The target is a density of 6.48 g/cm³ for Ti4MoN5 (C2/m), to within 0.01 g/cm³. The setting varied is biaxial strain in the (001) plane, and each run uses PET-OMAD-S in UPET 0.3.1. Runs exist for -3, -2, -1 and 0 % only.

At 0 %, the starting point, the result is 6.31 g/cm³. At this point the value is too low. From physics, stretching a crystal usually lowers its density, so -2 % comes next, with a result of 6.46 g/cm³.

Moving further in the same direction, to -3 %, gives 6.53 g/cm³. The search ends without a match. The target of 6.48 g/cm³ falls between the results for -3 % and -2 %, two neighbouring settings, and neither is within the tolerance. -2 % is closer, with 6.46 g/cm³, and a straight line between the results meets the target at about -2.3 %.